Screening crystals that contain tin by minimum direct gap

Looking for a minimum direct gap of 4.21 eV within 0.10 eV among 11 crystals that contain tin, calculating one candidate at a time with PBE0 in VASP. The crystal structures were relaxed beforehand with PBE.

The mean atomic mass of each candidate is already known:

\begin{tabular}{lr}
\hline
candidate & mean atomic mass (u) \\
\hline
Zn5SnS6 (P3m1) & 53.16 \\
TiSnPb2O6 (P4mm) & 67.70 \\
Si2SnO6 (C2) & 30.10 \\
TiSnPb2O6 (I4mm) & 67.70 \\
GeSnN2 (P2\_1/c) & 54.84 \\
PbSnS2 (R-3m) & 97.51 \\
GeSn2Te3 (P-3m1) & 115.47 \\
SnO2 (P3\_221) & 50.24 \\
SnC (wurtzite) & 65.36 \\
SnO2 (P3\_121) & 50.24 \\
SnSiO4 (Cmmm) & 35.13 \\
\hline
\end{tabular}

Earlier results for crystals that contain tin show that those with a higher mean atomic mass mostly have a smaller minimum direct gap, which helps pick the next candidate.

We started with GeSnN2. Its minimum direct gap comes out at 2.97 eV. Too low, so we chose SnSiO4, with a lower mean atomic mass of 35.13 u. It gives 4.34 eV. Since the value exceeds the target, the next candidate is SnO2 (P3_221), whose mean atomic mass is higher at 50.24 u. Its result is 4.14 eV. That settles it: this is the crystal we were looking for.